# Searching crystals that contain magnesium for a target band gap

The search covers 11 crystals that contain magnesium. The goal is a band gap within 0.100 eV of 3.624 eV, computed with HSE06 in VASP 6.6.1 for one candidate after another. The calculations start from structures that had already been relaxed with PBEsol. The following table gives the mean atomic mass, already known, for each candidate.

```
candidate    structure  mean atomic mass (u)
MgCu2SiSe4      Pmn2_1                  61.9
RbMg2AsSe        I-4m2                  57.6
MgAg2GeTe4         I-4                 102.9
MgGeTe3             Pm                  95.9
MgNb2O6           C2/m                  34.0
SrMgHfTiO6        Pmmm                  43.4
Mg2ZnHgTe3S       Pmm2                  91.2
Sr4Mg2P3Cl3       C2/m                  49.9
Mg2Cd3TeS4       I-4m2                  64.2
Mg6TeSe4S         P3m1                  51.8
K2Mg2SbP          Imma                  46.6
```

In earlier results on crystals that contain magnesium, the band gap was mostly smaller for those with a higher mean atomic mass. This trend guides the choice.

Sr4Mg2P3Cl3 is calculated first and gives 0.607 eV. This is too low, so the next candidate has a lower mean atomic mass: SrMgHfTiO6, at 43.4 u. It gives 3.583 eV. With this result, the crystal fits the target of 3.624 eV, and no further candidates are needed. The search took two runs.